Which pressure brings the minimum direct gap of ZrHf2Se4S2 (Cm) to 0.478 eV, give or take 0.030 eV? The calculations below, done with r2SCAN+D3(BJ) in VASP, settle it. As for the grid, it covers 0, 2, 4 and 8 GPa and nothing in between, since no other settings could be run.

A first run at 0 GPa yields 1.081 eV.
With the first run at the end of the range already too high, the search could only move one way. Running 4 GPa gave 0.727 eV.
From a linear estimate through the last two runs, the target should be near 6.8 GPa. The closest available setting, 8 GPa, gives 0.480 eV.
With that, the target is met within tolerance and no further runs are needed.